Calculations with r2SCAN+D3(BJ) in the unnamed code were used to find the strain along [001] under uniaxial stress at which ZnSn3O4 (I4mm) has a transverse strain of -0.06 %, within 0.01 %. Calculations are available only at -2, -1, +1 and +2 %.

We started at -1 % and obtained 0.04 %. So far the result is too high. It is known that a crystal that is stretched in one direction usually shrinks across it. The search therefore moves to +2 %. There the value is -0.06 %. This lies within the tolerance of the target value. No further runs are needed.